### Which thickness of a film with (010) faces gives Pb2O3 (Cmcm) the right minimum direct gap

We want to find the thickness of a film with (010) faces at which Pb2O3 (Cmcm) has a minimum direct gap of 1.182 eV, give or take 0.020 eV. To get there, we run PBEsol in Quantum ESPRESSO 7.5. Keep in mind that the choices are 5.5, 11.1, 16.6 and 22.2 Å. We can't do a run at any other setting.

Starting at 16.6 Å, we get 1.237 eV. That's too high, and from one run we can't tell which way to go, so we try 22.2 Å. It gives 1.190 eV. This is close enough to 1.182 eV, within the tolerance, so the search is done after two runs.